**Looking among crystals of space group P4/nmm that contain germanium for one with a given density**

Here 15 crystals of space group P4/nmm that contain germanium are screened for a density of 10.07 g/cm³, with a tolerance of 0.20 g/cm³, by calculating one candidate after the other with PET-OMat-S in UPET.

The mean atomic mass, known beforehand for all candidates, is given in the table below.

```
candidate   mean atomic mass (u)
NiPd2IrGe2                101.50
ZrAgGe2                    86.09
CaNiGeH                    43.10
MnGaGe                     65.76
TaSiGe                     93.89
LaCoNiGe2                  80.36
ZrNiGe2                    73.79
MnAlGe                     51.52
AlCoGe                     52.85
TiGe                       60.25
TiVGe                      57.15
MnInGe                     80.80
TiGeSb                     80.75
PdRuGe                     93.37
HfTiGe                     99.66
```

Earlier results for crystals of space group P4/nmm that contain germanium show that those with a higher mean atomic mass mostly have a higher density, which helps guide the choice of the next candidate.

1. The search begins with AlCoGe, for which the density is 5.83 g/cm³.
2. The value falls short, so the next choice is TaSiGe, whose mean atomic mass of 93.89 u is higher. Its result is 9.97 g/cm³.

This is the one we were after, which ends the search after two runs.